Which biaxial strain in the (0001) plane gives Al2Ga3InN6 (R3) an in-plane stress of -5.67 GPa, within 1.00 GPa? To find out, we calculate the in-plane stress with PET-OMAD-S in UPET at several settings. The choice is restricted to -3, -1.5, +1.5 and +3 %, since these are the only settings at which a run can be made.

Our first calculation is made at -3 %. It gives -12.84 GPa. So far the value is too low. Physics gives a clear hint here: more stretching needs more tensile stress. Following that hint, we move to +1.5 % and obtain 5.49 GPa. A linear estimate from the last two runs puts the target near -1.2 %. The nearest setting we can use is -1.5 %, and it gives -6.18 GPa. The search is finished, since this value is close enough to -5.67 GPa. It took three runs.

Here are all the runs from this section, arranged in the order in which they were performed.

\begin{tabular}{lr}
\hline
strain (\%) & in-plane stress (GPa) \\
\hline
-3 & -12.84 \\
1.5 & 5.49 \\
-1.5 & -6.18 \\
\hline
\end{tabular}